## How we picked a crystal by its volume per atom from crystals of three elements

Among 17 crystals of three elements, we looked for a crystal whose volume per atom came to 17.739 Å³, to within 0.800 Å³, running WC in GPAW for one candidate at a time.

The table below gave the mean atomic mass of each candidate, known before the search started.

| candidate | structure | mean atomic mass (u) |
|---|---|---|
| LiGaSe2 | I-42d | 58.7 |
| AgGaS2 | I-42d | 60.4 |
| AlAgS2 | P3m1 | 49.7 |
| Sr2ZnN2 | I4/mmm | 53.7 |
| TaNbW2 | Pmmm | 160.4 |
| SrZrO3 | cubic perovskite | 45.4 |
| Zn2TeSe | Pmc2_1 | 84.3 |
| GaInP2 | R3m | 61.6 |
| Al4SbP3 | Amm2 | 40.3 |
| YGaO3 | cubic perovskite | 41.3 |
| WMoGe4 | P4/mmm | 95.1 |
| GaAlAs2 | P-4m2 | 61.6 |
| GaAgSe2 | I-42d | 83.9 |
| Be2CdGe2 | P4/nmm | 55.1 |
| GaIn2Sb3 | P3m1 | 110.8 |
| LiAl2Cu | Heusler | 31.1 |
| BaSnTe2 | R-3m | 127.8 |

For crystals of three elements, earlier results suggested that when the mean atomic mass was higher, the volume per atom was mostly larger too. That steered the choice.

1. We picked BaSnTe2 to start with, and it came out at 36.604 Å³.
2. To bring the value down, the next pick had a lower mean atomic mass. It was LiAl2Cu, whose mean atomic mass was 31.1 u, and the result was 13.577 Å³.
3. We drew a straight line through the last two points, which hit the target at a mean atomic mass of about 48.6 u. The closest remaining candidate was AlAgS2 (49.7 u), and it came out at 17.959 Å³.

So this was the crystal we had been looking for.